This search determined the biaxial strain in the (010) plane at which the minimum direct gap of Si2N2O (Cmc2_1) equalled 5.65 eV within 0.04 eV, using LDA in SIESTA 5.4.2. Structural relaxation had been carried out earlier with a different method, PBEsol. At no setting other than -4.5, -3, -1.5 and 0 % was a run possible.

Starting at 0 %, the calculation returned 5.12 eV. At the outermost setting, the first run had returned a value below the target. The search continued on the one remaining side with −1.5 %, which gave 5.38 eV. The straight line through the two most recent results crossed the target near −3.1 %. At −3 %, the nearest available setting, the result was 5.63 eV. This met the tolerance, and the search stopped after three runs.